The target is a band gap of 1.02 eV, with a tolerance of 0.10 eV, among 11 crystals of three elements. Each candidate is calculated separately with HSE06 in VASP. Before these calculations, the structures had been relaxed with r2SCAN.

The following list gives the mean atomic mass of each candidate, known in advance.

| candidate | mean atomic mass (u) |
|---|---|
| Zn5Te4Se (I-4m2) | 91.63 |
| Y2Si2Se7 (C2/m) | 71.53 |
| BaMg2Bi2 (P-3m1) | 120.78 |
| Zr2TiO6 (P-3m1) | 36.26 |
| TiTaO4 (P-42_1m) | 48.80 |
| GaSnBr5 (Immm) | 83.99 |
| LaNbO4 (P-4m2) | 49.30 |
| In2SbP (P3m1) | 95.59 |
| Zr3TiO8 (Pmm2) | 37.46 |
| TiCu2Se3 (Imm2) | 68.65 |
| ScTaO4 (Cmmm) | 48.32 |

Earlier results for crystals of three elements show that those with a higher mean atomic mass mostly have a smaller band gap. That guides the choice of the next candidate.

The first candidate is Zr3TiO8, with a band gap of 4.24 eV. The last result lies above the target. Going to a higher mean atomic mass, the choice is In2SbP with 95.59 u, giving 0.00 eV. A straight line through the last two results puts the target at a mean atomic mass of about 81.61 u. Of the remaining candidates, GaSnBr5 comes closest with 83.99 u, and it gives 1.00 eV. That matches the target within the tolerance, so the search stops with this crystal.